**Looking through films that contain indium for a given surface energy**

Here 11 films that contain indium are checked one at a time for a surface energy of 0.252 J/m², to within 0.030 J/m², using PET-OMat-S in UPET.

Here is the mean nearest-neighbour distance of each candidate, from earlier calculations.

\begin{tabular}{lrrr}
\hline
candidate & crystal structure & film & mean nearest-neighbour distance (Å) \\
\hline
In2BSb2P(11-20) & P3m1 & 6.3 Å & 2.3570 \\
In4As2PN(010) & Cm & 10.3 Å & 2.3879 \\
GaInSb2(11-20) & R3m & 6.7 Å & 2.7331 \\
In5As2P3(11-20) & R3m & 6.3 Å & 2.5848 \\
InNi2Sb(010) & Pmn2\_1 & 12.2 Å & 2.5531 \\
InSb(010) & Pmmn & 12.0 Å & 3.0327 \\
Al3Ga2InN6(010) & Cm & 14.4 Å & 1.9052 \\
GaInPt(110) & half-Heusler & 6.6 Å & 2.6562 \\
In2AsP(11-20) & R-3m & 5.9 Å & 2.7321 \\
YSc2InN4(100) & I-4m2 & 11.6 Å & 2.2407 \\
Al4InAs2P3(010) & Cm & 4.0 Å & 2.3582 \\
\hline
\end{tabular}

In earlier results for films that contain indium, the surface energy was mostly lower where the mean nearest-neighbour distance was larger. This helps decide which candidate to try.

We start with Al4InAs2P3(010) and get 0.581 J/m². That is above the target. A crystal with a larger mean nearest-neighbour distance should help, so In5As2P3(11-20) (2.5848 Å) is next, giving 0.544 J/m². That is too high, so next is a crystal with a larger mean nearest-neighbour distance. This is GaInSb2(11-20), at 2.7331 Å, and it gives 0.382 J/m². Since the result is too high, we turn to InSb(010), which has a larger mean nearest-neighbour distance (3.0327 Å). It gives 0.231 J/m². This is the one. No further candidates are needed.